Here we search for a density of 4.85 g/cm³, within 0.10 g/cm³, among 11 crystals of space group R-3m that contain tellurium. Candidates are calculated one at a time with LDA in CP2K.

Each candidate comes with a known mean atomic mass, shown in this table.

```
candidate   mean atomic mass (u)
ZnCdTe2                      108
Cd5TeS4                       82
Bi4Te3                       174
Pb2TeS                       144
Zn4CdTe4Se                    96
Bi2Te2Se                     150
KYTe2                         96
Al2Te2Se                      78
Sc2Te2Se                      85
PbBi2Te4                     162
Mg7Te6Se                      72
```

We pick candidates with one trend in mind. In earlier results for crystals of space group R-3m that contain tellurium, a higher mean atomic mass mostly came with a higher density.

For ZnCdTe2, our first candidate, the calculation gives 7.35 g/cm³. The value is too high, so we choose Mg7Te6Se, which has a lower mean atomic mass of 72 u. The calculation gives 4.81 g/cm³. At 4.81 g/cm³, the result for Mg7Te6Se meets the target of 4.85 g/cm³. In total, two runs were made.